Which of the 13 crystals of space group Amm2 has a Debye temperature of 210 K, to within 10 K? Calculations with PET-OMat-S in UPET answer this, taking one candidate at a time.

Earlier calculations give the following values of volume per atom for the candidates.

| candidate | volume per atom (Å³) |
|---|---|
| Co5PtSi3 | 12.02 |
| TaNbMoP3 | 15.53 |
| Ni2CuAu3Sn2 | 17.21 |
| Ta6ZnBeGa2 | 16.14 |
| Hf3NbO8 | 11.15 |
| ZrWSi2Ge2 | 15.91 |
| Cd3CoSeS3 | 24.85 |
| CuAuPd4Sn2 | 16.61 |
| Zr3Ta2CN4 | 11.96 |
| Fe5Co3NiPt | 11.82 |
| In4SbAs3 | 31.37 |
| Ga3InSb2As2 | 28.42 |
| TaV2Mn3Sn2 | 15.56 |

For crystals of space group Amm2, earlier results indicate that the Debye temperature is mostly lower where the volume per atom is larger. The search uses this as a guide. The first candidate is TaV2Mn3Sn2, with a Debye temperature of 328 K. The value is above the target, which calls for a larger volume per atom. Cd3CoSeS3, at 24.85 Å³, gives 236 K. From a straight line through the two latest results, the volume per atom sought is about 27.48 Å³, so Ga3InSb2As2, whose volume per atom of 28.42 Å³ is nearest among those remaining, is calculated next. It gives 250 K. The result for Ga3InSb2As2 does not follow the rule of thumb and moves away from the target. The volume per atom alone does not govern the outcome. The search continues. Since the value lies above the target, In4SbAs3 is chosen for its larger volume per atom of 31.37 Å³. It yields 215 K. With 215 K, In4SbAs3 meets the target of 210 K after four runs.